## Finding the biaxial strain in the (11-20) plane that gives GeSn4C3 (P3m1) a target in-plane stress

The task is to find the biaxial strain in the (11-20) plane at which GeSn4C3 (P3m1) has an in-plane stress of -3.70 GPa, to within 0.30 GPa. The calculations use LDA in CP2K. Only -1.5, -0.75, +0.75 and +1.5 % can be chosen as settings for a run.

The starting run at +1.5 % comes out at 3.04 GPa. So far the result is too high. We know that more stretching needs more tensile stress, and this tells us which side to move to. The next setting is -0.75 %, and it gives -1.70 GPa. A linear estimate from the last two runs puts the target near -1.70 %. We run at -1.5 %, the closest available setting, and get -3.50 GPa. This is close enough to -3.70 GPa, so the search is complete after three runs.